The phonon-limited resistivity at 300 K of YB2 (P6/mmm) depends on the pressure, and PBEsol runs in the unnamed code are used to find where it reaches 12.97 μΩ cm, within 0.07 μΩ cm. Only the settings 0, 3, 6 and 12 GPa are supported for runs.

The initial run is made at 6 GPa and gives 12.06 μΩ cm.

The result lies below the target. To find the direction, a second run at 0 GPa is needed, and it gives 12.95 μΩ cm.

This is within the tolerance of the target, and the search ends after two runs.